The goal is the strain along [110] under uniaxial stress that brings the uniaxial stress of ZrHfO4 (P-4m2) to 7.933 GPa, within 0.800 GPa. We calculate with LDA in Quantum ESPRESSO. For this question, the data set offers runs at -1.6, -0.8, +0.8 and +1.6 % and nowhere else.

The first run, at +0.8 %, gives 3.804 GPa. So far the result is too low. Because more stretching needs more tensile stress, the next run uses +1.6 % and obtains 7.502 GPa. That matches the target of 7.933 GPa within the tolerance, and the search ends after two runs.